Selection from films with (11-20) faces that contain nitrogen on the basis of band gap

We require a crystal, from 8 films with (11-20) faces that contain nitrogen, whose band gap is 1.83 eV (tolerance 0.08 eV). Each candidate is calculated in turn with the unnamed code at the r2SCAN+rVV10 level.

Values of mean nearest-neighbour distance from earlier calculations are available for all candidates and are given here.

```
candidate         crystal structure                   film  mean nearest-neighbour distance (Å)
MgCN2(11-20)               P6_3/mmc                  4.9 Å                                1.431
WMoN2(11-20)                   P3m1                  7.3 Å                                1.981
ZrZnN2(11-20)                  P3m1                  4.9 Å                                1.930
Al2PN(11-20)                   P3m1                  5.2 Å                                1.958
YScIn2N4(11-20)                   –  7 Å, Y at the surface                                2.105
NbN(11-20)                  WC type                 11.7 Å                                2.170
Al3GaP2N2(11-20)               P3m1                  7.0 Å                                2.014
ZnMoN2(11-20)              P6_3/mmc                  4.3 Å                                1.886
```

Earlier results for films with (11-20) faces that contain nitrogen show that those with a larger mean nearest-neighbour distance mostly have a smaller band gap. This guides the choice of candidates. WMoN2(11-20) was calculated first and gives 0.00 eV. The value falls short of the target. We therefore moved to MgCN2(11-20), whose mean nearest-neighbour distance is smaller at 1.431 Å, and obtained 3.18 eV. Being too high, this points towards a larger mean nearest-neighbour distance. The candidate ZrZnN2(11-20), with a mean nearest-neighbour distance of 1.930 Å, gives 2.00 eV. Since the value is too high, the search moves to a larger mean nearest-neighbour distance and takes Al2PN(11-20) (1.958 Å), which yields 1.82 eV. The result lies within tolerance of the target of 1.83 eV, so the search closes with this crystal.